Screening crystals that contain germanium for a specified minimum direct gap

The aim here is to identify, among 10 crystals that contain germanium, a crystal whose minimum direct gap equals 2.7 eV within 0.1 eV. Candidates are calculated one after another with PBEsol in SIESTA. The crystal structures had been relaxed beforehand with r2SCAN.

Known values of the mean atomic mass for all candidates are collected in the table below.

```
candidate	mean atomic mass (u)
In2SiGeO7 (Cm)	40.2
SiGeO4 (P2)	27.5
Si7Ge (R3m)	33.7
Al2SiGeO7 (Cm)	24.2
SiGe (P2_1)	50.4
SiGeO4 (I4_1md)	27.5
ZrHf2GeO8 (C222)	54.1
SiGe3 (C2/m)	61.5
Ga2SiGeO7 (Cm)	32.0
SiGe7 (P3m1)	67.1
```

In earlier results for crystals that contain germanium, the mean atomic mass and the minimum direct gap mostly move in opposite directions, those with a higher mean atomic mass having a smaller minimum direct gap. This serves as a guide to the choice.

The first candidate is SiGeO4 (P2), for which the minimum direct gap comes out as 4.3 eV.

This result is too high, so a crystal with a higher mean atomic mass is taken next: In2SiGeO7, with a mean atomic mass of 40.2 u. It gives 2.4 eV.

A straight line through the last two results places the target at a mean atomic mass of about 38.2 u. Of the remaining candidates, Si7Ge comes closest, with 33.7 u, and gives 1.3 eV.

The outcome for Si7Ge runs against the guiding tendency and takes the value further from the target. The mean atomic mass is therefore an imperfect guide, and the search goes on. Being too low, this value points to a crystal with a lower mean atomic mass. Ga2SiGeO7, with 32.0 u, is calculated next and gives 2.7 eV.

The result matches the target of 2.7 eV, so this crystal is the one sought.